For ZnSe (zinc blende), we seek the share of Zn replaced by Be that yields a lattice parameter a of 5.66 Å to within 0.02 Å, by means of r2SCAN calculations in VASP. Runs are available exclusively at 0, 25, 50, 75 and 100 %, and no intermediate settings were examined.

The first calculation, at 50 %, gives 5.42 Å. The value is too low. Since one run alone does not show which way to proceed, a further run is made at 100 %, which yields 5.17 Å. A straight line through the last two runs reaches the target at approximately 2 %. The nearest available setting, 0 %, gives 5.66 Å. The target is reproduced within the tolerance, and the search terminates at this point.

The table below collects every run reported here, in the sequence in which it was performed.

| share replaced (%) | a (Å) |
|---|---|
| 50 | 5.42 |
| 100 | 5.17 |
| 0 | 5.66 |